Task: find which of 15 crystals with the zinc-blende structure has a maximum zone-centre phonon frequency without LO shift of 382.9 cm⁻¹ within 20.0 cm⁻¹, calculating the maximum zone-centre phonon frequency without LO shift with SCAN in VASP for one candidate at a time.

Candidates with their known mean atomic mass:

```
candidate  mean atomic mass (u)
HgTe                     164.09
BeTe                      68.31
HgSe                     139.78
MgS                       28.18
MgTe                      75.95
AlSb                      74.37
HgS                      116.33
GaP                       50.35
InN                       64.41
AlAs                      50.95
BeSe                      43.99
GeSn                      95.67
ZnO                       40.69
InP                       72.90
HgO                      108.29
```

Among crystals with the zinc-blende structure, a higher mean atomic mass has mostly gone with a lower maximum zone-centre phonon frequency without LO shift in earlier results, and the choice follows this.

The first candidate is HgTe, with a maximum zone-centre phonon frequency without LO shift of 91.9 cm⁻¹.

Below the target, so a lower mean atomic mass is needed: MgTe, at 75.95 u, gives 240.6 cm⁻¹.

The result is too low. ZnO, with the lower mean atomic mass of 40.69 u, follows and gives 379.8 cm⁻¹.

So this crystal is the one sought.